We sought the thickness of a film with (111) faces at which the work function of Al3Ag (Cu3Au type) reaches 4.235 eV within 0.010 eV, using PBE calculations in Quantum ESPRESSO. The structures entering these calculations had been optimized with PBEsol. Calculations are available only at the following settings: 4.7, 7, 9.3 and 11.6 Å.

An initial calculation at 9.3 Å yields 4.037 eV.

As the result lies below the target and a single run does not indicate which way to proceed, we tried 4.7 Å, which gives 4.237 eV. The result is within the tolerance, so no further runs were required.